## Tuning the lattice parameter a of MgCdTe2 (I-42d) by share of Te replaced by Se

Search for the share of Te replaced by Se that brings the lattice parameter a of MgCdTe2 (I-42d) to 6.5716 Å, within 0.0200 Å, using PET-OMat-S calculations in UPET 0.3.1. Possible settings for the runs: 0, 25, 50, 75 and 100 % only.

At 75 % the result is 6.2092 Å.

The value is too low, but a single run gives no direction. Tried 50 % next and got 6.3258 Å.

Not there yet, though the trend is right. The run at 25 % gives 6.4419 Å.

Moving on in the same direction to 0 %, since the last step fell short, gives 6.5586 Å.

That meets the target of 6.5716 Å within tolerance. No further runs needed.

Summary of the runs above, earliest first.

| share replaced (%) | a (Å) |
|---|---|
| 75 | 6.2092 |
| 50 | 6.3258 |
| 25 | 6.4419 |
| 0 | 6.5586 |